Screening crystals of two elements for a target maximum zone-centre phonon frequency without LO shift

Among 17 crystals of two elements, I looked for one with a maximum zone-centre phonon frequency without LO shift of 471.65 cm⁻¹ within 30.00 cm⁻¹, calculating the maximum zone-centre phonon frequency without LO shift with r2SCAN in VASP for one candidate at a time.

The following table gives the previously calculated bulk modulus for each candidate.

```
candidate,structure,bulk modulus (GPa)
Mg2C,antifluorite,100
YAl2,cubic Laves,86
GaNi,CsCl type,175
Sr3As2,Immm,28
ScPt,CsCl type,149
TiO2,Pbcn,231
YGa2,P6/mmm,82
NiSe,NiAs type,125
MgSe,rock salt,67
TaMo,Cmmm,237
Mg2Pd,antifluorite,62
MoP,Pnma,202
OsSi,P2_13,225
Al2Ru,Fddd,186
TiB2,P6/mmm,262
YN,rock salt,170
Ni3Ge,Cu3Au type,214
```

I chose candidates using a trend seen in earlier results for crystals of two elements: those with a higher bulk modulus mostly also have a higher maximum zone-centre phonon frequency without LO shift.

I started the search with Ni3Ge, whose maximum zone-centre phonon frequency without LO shift came out as 297.99 cm⁻¹. With the result too low, I selected TiB2, which has a higher bulk modulus of 262 GPa. It yielded 894.05 cm⁻¹. That is too high. Moving to a lower bulk modulus, I calculated OsSi, whose bulk modulus is 225 GPa, and found 481.47 cm⁻¹. With this result inside the tolerance, I identified this crystal as the one sought.